At which biaxial strain in its plane does the film height of Al5InTe3Se3 (single layer) reach 5.058 Å, to within 0.009 Å? Calculations with r2SCAN in VASP 6.6.1 answer this. Runs are possible only at 0, +1, +2 and +4 %.

Starting at 0 %, the value comes out at 5.234 Å. +2 % comes next and gives 5.143 Å. The opening run, made at the end of the range, came out too high, which left only one direction to search. On a linear estimate the target lies at about +3.9 %. The nearest setting that can be used is +4 %. It gives 5.056 Å. That meets the target of 5.058 Å within the tolerance, so no further runs are needed.

For reference, the runs above in the order they were made.

| strain (%) | height (Å) |
|---|---|
| 0 | 5.234 |
| 2 | 5.143 |
| 4 | 5.056 |